**Finding the pressure that gives NbMoO5 (Amm2) a chosen lattice parameter c**

The question here is at which pressure the lattice parameter c of NbMoO5 (Amm2) comes to 12.99 Å, to within 0.01 Å. Calculations with CHGNet 0.3.0 in the chgnet package are used to find it. Only the following settings can be computed: 0, 2, 4, 6 and 8 GPa.

We start with 2 GPa and obtain 13.07 Å.
The result is too high. Physics helps with the next choice here: pressure usually shortens the lattice parameters. Following this, we move to 4 GPa, which gives 13.02 Å.
A linear estimate from the last two runs points to about 5.2 GPa. The nearest setting we can use is 6 GPa, and it gives 12.95 Å.
Between 4 GPa and 6 GPa there is no further setting to try, and the target of 12.99 Å sits between their results without either one being close enough. We therefore report 4 GPa, whose result of 13.02 Å is the closer one. If the value changed linearly between the two, the target would be reached at about 4.9 GPa.